Search over shear strain between [010] and [100] for a wanted mean nearest-neighbour distance of FeCoB (Fmmm)

The shear strain between [010] and [100] at which the mean nearest-neighbour distance of FeCoB (Fmmm) reaches 2.100 Å, within 0.001 Å, was determined by calculations with PBEsol in VASP. Runs can only be carried out at the following settings: 0, +1.5, +3 and +4.5 %.

First, a run at +3 % was made, giving 2.094 Å. Too low a value was obtained, and one run does not show which way to go. A second run at 0 % gave 2.105 Å. A straight line through the last two runs reaches the target at about +1.4 %. The nearest available setting, +1.5 %, was run next and gave 2.100 Å. This lies within the tolerance, and the search was stopped after three runs.